### On the thickness of a film with (10-10) faces required for a given mean nearest-neighbour distance of KSnAs (P6_3mc)

The question considered here is which thickness of a film with (10-10) faces gives KSnAs (P6_3mc) a mean nearest-neighbour distance of 2.885 Å, to within 0.003 Å. It is answered with r2SCAN calculations carried out in VASP 6.6.1. The set of settings at which calculations were possible is limited to 3.6, 7.1, 10.7 and 14.2 Å.

At 3.6 Å, the initial run yields 2.796 Å.

A value that is too low at an extreme setting leaves only one direction open. Accordingly, 7.1 Å was examined next, and it gave 2.859 Å.

The value approached the target without reaching it, so the setting is taken further, to 10.7 Å, where the result is 2.884 Å.

This value meets the target of 2.885 Å within the tolerance, so no further runs are required.